## Which of the crystals that contain gallium reaches a given band gap

The runs below search 11 crystals that contain gallium for one whose band gap is 1.47 eV, allowing 0.06 eV either way. Each run covers one candidate and uses SCAN in VASP 6.6.1. The crystal structures had been relaxed with PBE before these calculations were made. For every candidate, the mean atomic mass is already known. It is given in the following table.

<table>
<tr><th>candidate</th><th>mean atomic mass (u)</th></tr>
<tr><td>GaIn4As5 (Imm2)</td><td>90.4</td></tr>
<tr><td>Sc4GaIn2N7 (Imm2)</td><td>41.2</td></tr>
<tr><td>GaInAsN (P3m1)</td><td>68.4</td></tr>
<tr><td>Sc2AlGa2N5 (I4mm)</td><td>32.6</td></tr>
<tr><td>Al2GaIn3AsP5 (Cm)</td><td>58.2</td></tr>
<tr><td>AlGaN2O8 (C2)</td><td>21.1</td></tr>
<tr><td>Y3GaN4 (P3m1)</td><td>49.1</td></tr>
<tr><td>Al2GaBAs4 (Cm)</td><td>54.3</td></tr>
<tr><td>GaInSb2 (P3m1)</td><td>107.0</td></tr>
<tr><td>YGaBi2 (P3m1)</td><td>144.1</td></tr>
<tr><td>AlGaIn2As4 (Pmm2)</td><td>78.3</td></tr>
</table>

Within crystals that contain gallium, previous results show an opposite trend between the two properties: as the mean atomic mass increases, the band gap mostly decreases. The next candidate is chosen with this in mind.

Al2GaBAs4 is calculated first, with a result of 0.26 eV. Too low, so the next choice is AlGaN2O8, whose mean atomic mass is lower (21.1 u). The result is 4.77 eV. A linear estimate from the last two results places the target near a mean atomic mass of 45.4 u. The closest remaining candidate is Y3GaN4, at 49.1 u. It gives 1.02 eV. By a linear estimate from the last two results, the target corresponds to a mean atomic mass near 45.7 u. The closest remaining candidate is Sc4GaIn2N7 (41.2 u), which yields 1.51 eV. This crystal fits the search, and no further candidates are needed.